12 crystals of space group Cm. Looking for a band gap of 2.735 eV (within 0.100 eV). One calculation per candidate, PBE in CP2K 2026.2. Structures were relaxed beforehand with a different method, r2SCAN.

Mean atomic mass for all candidates, known beforehand:

```
candidate	mean atomic mass (u)
ZrHfTi2O8	41.12
TaNbW2As8	103.41
ZrSnPb2Se6	109.82
LuAlO3	49.99
Al3Ga4As7	63.16
GaB5As6	47.78
NbW2C3	82.77
W2MoC3	83.28
NbW2Mo2	130.50
ScAlGa2O6	30.74
Zr3Hf3N4O6	60.07
Zn4Cd2Te3S3	80.44
```

Among crystals of space group Cm, earlier results link a higher mean atomic mass to a smaller band gap in most cases. The choice follows this. First candidate: GaB5As6. Band gap: 0.549 eV. Too low a result points to a lower mean atomic mass, and ScAlGa2O6, at 30.74 u, is calculated next, yielding 3.058 eV. From the last two results, a straight line points to a mean atomic mass of about 32.93 u. Ran ZrHfTi2O8 (41.12 u): 2.828 eV. The crystal we looked for is found. The search ends.